# The pressure at which TaAlO4 (P-4m2) attains a given minimum direct gap

The task is to find the pressure that brings the minimum direct gap of TaAlO4 (P-4m2) to 5.014 eV, within 0.004 eV, with G0W0@LDA calculations in ABINIT 10.8.3. The calculations start from structures relaxed earlier with PBEsol. No settings other than 0, 1.5, 3, 4.5 and 6 GPa were accessible to the calculations.

A first calculation at 0 GPa gives 4.926 eV.

The value from the first run, made at an extreme setting, lies below the target. With the search thus confined to one side, 3 GPa follows and gives 4.970 eV.

Drawn through the last two runs, a straight line meets the target at about 6.0 GPa. The next run is at 6 GPa, the nearest setting, and gives 5.012 eV.

With this value inside the tolerance, no further runs are needed.

Each run described above appears in the table below, in the order carried out.

| pressure (GPa) | minimum direct gap (eV) |
|---|---|
| 0 | 4.926 |
| 3 | 4.970 |
| 6 | 5.012 |